Target: a band gap of 1.110 eV for YScInN3 (Imm2), within 0.004 eV. Setting varied: strain along [001] under uniaxial stress. Method: PBEsol in GPAW 26.7.0. Values are available at -1.5, -0.75, 0, +0.75 and +1.5 %. Other settings have no entries.

We start at 0 %. This gives 1.128 eV. Too high. A single run gives no direction, so we try +1.5 %. The result is 1.055 eV. The runs at 0 % and +1.5 % are on either side of the target. A run at +0.75 % in between gives 1.109 eV. The target is met within the tolerance. The search ends after three runs.